The aim was to find the strain along [001] under uniaxial stress at which the volume per atom of W2Si3Ge (Cm) reached 13.856 Å³, within 0.010 Å³. Each run was a PBEsol calculation in CP2K. The settings open to the runs were limited to -1, 0, +1 and +2 %.

The first calculation was done at 0 % and gave 13.943 Å³. The value so far was too high. Since stretching a crystal usually gives it more volume, the next run used -1 %, which gave 13.861 Å³. This met the target within the tolerance. In all, two runs were made.